This section searches 10 crystals of space group F-43m for one whose phonon-limited resistivity at 300 K is 36 μΩ cm, within 1 μΩ cm. Each candidate is calculated separately with r2SCAN in the unnamed code. Values of Fermi velocity from earlier calculations are available for all candidates and are given below.

```
candidate,mean Fermi velocity (×10⁵ m/s)
TiVIrMo,3.5
TiAlIrW,3.2
TiNbRhMo,3.6
TaNbRuW,3.4
AlCu2Ru,5.4
ZrTiIrMo,3.8
TiAlCuW,2.1
TiNbMo2,5.2
AlAgPtRu,3.8
TiTaRuW,4.7
```

For crystals of space group F-43m, a higher Fermi velocity has in earlier results usually been accompanied by a lower phonon-limited resistivity at 300 K. The next candidate was selected accordingly.

1. The first candidate is TiTaRuW, with a calculated phonon-limited resistivity at 300 K of 10 μΩ cm.
2. The value falls short of the target. The next candidate therefore has a lower Fermi velocity: TiAlIrW, at 3.2 ×10⁵ m/s, which gives 36 μΩ cm.

As the result lies within the tolerance, the search ended with this crystal.